The aim was to find the biaxial strain in the (001) plane at which Zr3PbO4F6 (Fm-3m) attained a strain normal to the plane of -1.534 % within 0.200 %. Calculations were performed with PBEsol in VASP. Only the settings -1.5, -0.75, +0.75 and +1.5 % were available for the calculations.

The first run, at -0.75 %, gave 0.792 %. The result was too high, so the next setting was taken on the side indicated by the relation that a crystal that is stretched in a plane usually gets thinner across it. +0.75 % was then calculated, giving -0.772 %. A straight line through the last two runs reached the target at about +1.48 %. The nearest available setting, +1.5 %, gave -1.547 %. This met the target of -1.534 % within the tolerance, completing the search after three runs.